The minimum direct gap of crystals that contain beryllium: locating a match

Which of 14 crystals that contain beryllium has a minimum direct gap of 6.89 eV, within 0.20 eV? We calculate the minimum direct gap one candidate at a time with HSE06 in VASP. The structures come from a prior relaxation with r2SCAN. The mean atomic mass is known beforehand for every candidate, as the table shows.

```
candidate	structure	mean atomic mass (u)
BeAl2SiP4	I-42m	26.9
Be2GeSnP4	I-4	41.7
BeSnSb2	I-42d	92.8
ZnBeS2	R3m	34.6
Zn2BeSe2S	P3m1	55.0
ZnBeSe2	Pmn2_1	58.1
BeO	P4_2/mnm	12.5
BeS	zinc blende	20.5
BeSe	rock salt	44.0
Be4CdSe2S3	R3m	40.3
ZnBeSn2As4	I-42m	76.4
BeCd3S4	I-42m	59.3
La2BeSb2Se	P-6m2	101.6
BeSnAs2	I-42d	69.4
```

Earlier results on crystals that contain beryllium guide the search. In that group, crystals whose mean atomic mass is higher mostly have a smaller minimum direct gap. A first calculation for ZnBeS2 yields 4.50 eV. Since the value is too low, we choose BeO, with a lower mean atomic mass of 12.5 u, and obtain 9.19 eV. Fitting a straight line to the last two results places the target at a mean atomic mass of about 23.3 u. BeS, at 20.5 u, is the closest of those left, and its result is 6.84 eV. That matches the target 6.89 eV within the tolerance, and the search stops at this crystal after three runs.